Using PBE in the unnamed plane-wave code, runs at several settings of thickness of a film with (11-20) faces are made until the mean nearest-neighbour distance of ZrTaN2 (P-6m2) lies within 0.005 Å of 2.125 Å. Only the following settings are available: 4.6, 6.1, 7.7 and 9.2 Å.

A first calculation at 9.2 Å yields 2.144 Å. At the outermost setting the value was already too high. The remaining settings therefore all lie on one side, and 6.1 Å comes next, giving 2.096 Å. Between 6.1 Å and 9.2 Å the result crosses the target, so the next run is at 7.7 Å. It gives 2.123 Å. The search therefore ends here, after three runs, with a result close enough to 2.125 Å.